The aim is the pressure that brings the c-axis thermal expansion coefficient at 300 K of TiB2 (P6/mmm) to 12.16 ×10⁻⁶/K, within 0.10 ×10⁻⁶/K. Calculations with PET-OMAD-S in UPET answer this. Calculations are available only at 0, 2.5, 5 and 7.5 GPa.

We start at 0 GPa, which gives 12.66 ×10⁻⁶/K. The first run, at the limit of the available settings, gave too high a value. Only the settings on one side are left, and 2.5 GPa is tried next: 12.23 ×10⁻⁶/K. The target of 12.16 ×10⁻⁶/K is thus met within tolerance, after two runs.